Goal: find the biaxial strain in the (001) plane at which the volume per atom of Zn3SeS2 (I-4m2) reaches 20.81 Å³, within 0.01 Å³. Calculations with Stillinger-Weber in LAMMPS answer this. Calculations are available at -1.5, -1, -0.5 and 0 % and at no other settings.

Run one is at -1.5 % and gives 20.63 Å³.

Stretching a crystal usually gives it more volume. With the current value too low, that points to -1 %, which gives 20.72 Å³.

The last two runs give a linear estimate of about -0.50 %. Nearest available: -0.5 %, with 20.81 Å³.

This is within the tolerance, so the search ends.